Search among 9 crystals that contain titanium for a formation energy of −0.497 eV/atom, within 0.100 eV/atom. Each formation energy is calculated separately, with MACE-MPA-0 in MACE 0.3.16. Each candidate has a known mean nearest-neighbour distance from earlier work. The values are these:

| candidate | structure | mean nearest-neighbour distance (Å) |
|---|---|---|
| Zr3TiO8 | Pmm2 | 2.01 |
| TiFeH2 | Cmmm | 1.84 |
| HfTiTa2O8 | I4/mmm | 2.15 |
| HfTiSnN3 | P3m1 | 2.23 |
| ZrTiO4 | C2/m | 1.93 |
| TiIr3Ru3Mo | P4mm | 2.71 |
| Ti3VCN3 | Amm2 | 2.08 |
| ScTiIr6B | F-43m | 2.24 |
| Ti2Nb2CoRu3 | Fmmm | 2.69 |

In crystals that contain titanium, the formation energy is mostly higher where the mean nearest-neighbour distance is larger. Earlier results show this, and we use it to choose. Start with ZrTiO4. Result: −3.349 eV/atom. The value falls short. The choice moves to a larger mean nearest-neighbour distance: Ti2Nb2CoRu3, at 2.69 Å. It gives −0.392 eV/atom. Since the result is too high, the next candidate has a smaller mean nearest-neighbour distance. This is ScTiIr6B, with 2.24 Å. Its result: −0.724 eV/atom. Summary of the search. Expected range of the mean nearest-neighbour distance: 2.24 Å to 2.69 Å. Untried candidates in that range: none. Closest result: Ti2Nb2CoRu3, with −0.392 eV/atom. The search ends without finding the wanted crystal.